Control of mean nearest-neighbour distance in MnZnS2 (Cm) by biaxial strain in the (001) plane

At which biaxial strain in the (001) plane does the mean nearest-neighbour distance of MnZnS2 (Cm) reach 2.3763 Å, within 0.0004 Å? This is answered by calculations with PET-OMat-S in UPET 0.3.1. Only the settings -0.5, 0, +0.5 and +1 % can be computed.

The search starts at 0 %. The result there is 2.3734 Å.

So far the value is too low. It is known that stretching a crystal usually moves its atoms apart. The search therefore moves to +1 %, with the result 2.3793 Å.

A straight line through the last two runs reaches the target at about +0.49 %. The nearest available setting is +0.5 %, which gives 2.3764 Å.

The target is reached within the tolerance after three runs, and the search ends here.